**Target effective hole mass in crystals of three elements**

We search 17 crystals of three elements for an effective hole mass of 3.975 mₑ, within 0.100 mₑ. One candidate is calculated at a time, with PBE+D3 in CP2K 2026.2.

The table lists the minimum direct gap of each candidate from earlier calculations.

| candidate | structure | minimum direct gap (eV) |
|---|---|---|
| Sn4SeS7 | Cm | 1.1 |
| InBiSe3 | P2_1/m | 0.4 |
| Al6GaN7 | R3m | 3.3 |
| SrMg2N2 | P-3m1 | 1.6 |
| Ga3AlN4 | Pm | 2.2 |
| Ca5Te4O | I4/mmm | 1.2 |
| ZnGeO3 | R3c | 1.2 |
| Ga2AsP | P-4m2 | 0.8 |
| Sn3SeS5 | P3m1 | 1.0 |
| Zn2CdSe3 | P3m1 | 0.7 |
| Zn4Te3Se | P-4m2 | 1.0 |
| Al4SbAs3 | Amm2 | 0.8 |
| MgGeN2 | Pna2_1 | 2.6 |
| GeCO4 | P2_1 | 3.7 |
| MgGa2N2 | R-3m | 1.5 |
| In2SeS | P-6m2 | 0.4 |
| GaAl3As4 | I-42m | 1.4 |

The choice follows a trend seen in earlier results for crystals of three elements. When the minimum direct gap is larger, the effective hole mass is mostly larger too. We start with SrMg2N2. It gives 0.440 mₑ. This is too low. So a crystal with a larger minimum direct gap is next: GeCO4, with 3.7 eV. It gives 3.987 mₑ. This is the one that was looked for. The search stops after two runs.